### Worked example: the biaxial strain in the (10-10) plane at which NiPd (WC type) reaches a given volume per atom

Here the biaxial strain in the (10-10) plane is varied until the volume per atom of NiPd (WC type) lies within 0.02 Å³ of 13.39 Å³. Every run uses CHGNet 0.3.0 and the program the chgnet package. We are restricted to the settings -1.5, -0.75, 0, +0.75 and +1.5 %, since runs are possible at these and at no others.

A first calculation at -0.75 % yields 13.31 Å³.

Our value is too low at this stage. Since stretching a crystal usually gives it more volume, the next setting to try is +0.75 %, and it gives 13.46 Å³.

The straight line through the last pair of points crosses the target at about +0.05 %, so the next run is at 0 %, the nearest setting. It yields 13.38 Å³.

That result is close enough to the target of 13.39 Å³, and the search ends after three runs.